To establish the pressure that gives KCaNbWO6 (F-43m) a mean nearest-neighbour distance of 2.103 Å, within 0.002 Å, a series of PET-OMAD-S calculations is run in UPET. Calculations are available only at 0, 2.5, 5, 7.5 and 10 GPa.

Starting at 0 GPa, the calculation gives 2.128 Å. So far the result is too high. It is known that pressure usually brings the atoms closer together. The search therefore moves to 5 GPa, and the result there is 2.111 Å. The last two results, joined by a straight line, point to about 7.4 GPa. The nearest available setting is used, at 7.5 GPa, and gives 2.104 Å. This is within the tolerance of the target, and the search ends here.